The pressure at which KOs2S6 (Fd-3m) reaches the wanted volume per atom

Our aim was to tune the pressure until the volume per atom of KOs2S6 (Fd-3m) came within 0.10 Å³ of 22.28 Å³. All runs were done in SIESTA with PBEsol. The runs were limited to 0, 2, 4 and 8 GPa, so no other settings were available to us.

At 4 GPa, the result is 21.52 Å³. Our current value is too low. From physics we expect that pressure lowers the volume per atom. Following that, we chose 2 GPa, and it gave 22.28 Å³. This is close enough to 22.28 Å³, and we are done after two runs.